# Matching a target band gap within crystals that contain tin

The task is to find, among 13 crystals that contain tin, one with a band gap of 3.966 eV within 0.100 eV. Each candidate is calculated in turn with DD-r2SCANH in VASP 6.6.1. The crystal structures were relaxed beforehand with another method, r2SCAN.

Known in advance is the mean atomic mass of every candidate:

| candidate | structure | mean atomic mass (u) |
|---|---|---|
| ZnSnO3 | R3c | 46.42 |
| Si2GeSnO8 | Pm | 31.29 |
| SnS2 | I-42d | 60.94 |
| Ti2SnPbO6 | I4mm | 51.76 |
| SnO2 | Fd-3m | 50.24 |
| ZrSnO4 | Pc | 45.66 |
| Si3Ge2SnN8 | Cc | 32.88 |
| SnSe2 | C222_1 | 92.22 |
| Hf3SnO8 | Cmmm | 65.18 |
| Hf3SnO8 | P-43m | 65.18 |
| SnO2 | Pbca | 50.24 |
| HfSnPb2O6 | P4/mmm | 80.76 |
| Sn2SeS3 | R-3m | 68.76 |

To choose the next candidate, use the trend seen earlier for crystals that contain tin: those with a higher mean atomic mass mostly have a smaller band gap.

Starting with SnS2, the result is 3.478 eV. Since the value is too low, the search moves to a lower mean atomic mass. The choice is Ti2SnPbO6 (51.76 u), which gives 2.645 eV. With Ti2SnPbO6, the result moved away from the target, which the rule of thumb did not predict. Mean atomic mass is not everything, and the search continues. To bring the value up, Si2GeSnO8 is taken next, since its mean atomic mass is lower (31.29 u). The result is 5.610 eV. Drawing a straight line through the last two results gives a mean atomic mass of about 42.64 u for the target. Next, then, is ZrSnO4 (45.66 u), with 5.724 eV. This is a step in the wrong direction: ZrSnO4 does not follow the rule of thumb, showing that mean atomic mass is not the only factor. The search continues. Since the value is too high, the search moves to a higher mean atomic mass. The choice is SnO2 (Pbca) (50.24 u), which gives 3.968 eV. This is the crystal that was looked for, so the search ends here.